WC (WC type): finding the right biaxial strain in the (10-10) plane for a target mean nearest-neighbour distance

Take WC (WC type). Which biaxial strain in the (10-10) plane gives it a mean nearest-neighbour distance of 2.2016 Å, to within 0.0008 Å? We'll find out by running PBEsol in the unnamed plane-wave code. We can't pick any setting we like. We can run at 0, +0.75, +1.5 and +2.25 %, and only there.

Let's begin at +1.5 %. We get 2.1992 Å. Right now we are too low. Here is the physics: stretching a crystal usually moves its atoms apart. That points to +2.25 %. The result is 2.2033 Å. Between +1.5 % and +2.25 % there is nothing else to try. The target 2.2016 Å lies between them, yet both results miss the tolerance. We report +2.25 %, with 2.2033 Å, as the closest. A straight line between the two suggests +1.94 %.